Tuning the minimum direct gap of CaMgTe2 (P3m1) by varying the biaxial strain in the (0001) plane

At which biaxial strain in the (0001) plane does the minimum direct gap of CaMgTe2 (P3m1) come to 1.82 eV, within 0.02 eV? This is found out here by a series of calculations with WC, carried out in FLEUR MaX-R8.1. The crystal structures used here had been relaxed beforehand with a different method, PBEsol. It should be kept in mind that runs are possible at 0, +1.2, +2.4 and +3.6 % and at no other settings.

The first run is made at +1.2 %, and a value of 2.17 eV is obtained. This value is too high. From a single run it cannot be told in which direction to go, so a second run is made at 0 %. It gives 2.29 eV. The last step went in the wrong direction, so the next run is made on the other side, at +2.4 %. It gives 2.01 eV. If a straight line is drawn through the last two results, the target is reached at about +4.0 %. The run is made at the nearest available setting, +3.6 %, and gives 1.83 eV. The required accuracy has been reached, and the search is finished with four runs.